### Minimum direct gap of KInS2 (R-3m) as a function of biaxial strain in the (0001) plane

We search for the biaxial strain in the (0001) plane that brings the minimum direct gap of KInS2 (R-3m) to 2.161 eV within 0.005 eV, using PBE in Quantum ESPRESSO. We relax all structures with PBEsol before these calculations. We can run calculations only at -0.75, 0, +0.75 and +1.5 %.

A first calculation at 0 % returns 2.238 eV.

With the value too high and only one run done, we test +0.75 % to find the direction. It returns 2.204 eV.

A straight line through the last two runs reaches the target at about +1.70 %. The nearest available setting is +1.5 %, which gives 2.164 eV.

This is close enough to 2.161 eV to meet the tolerance, so no further runs follow.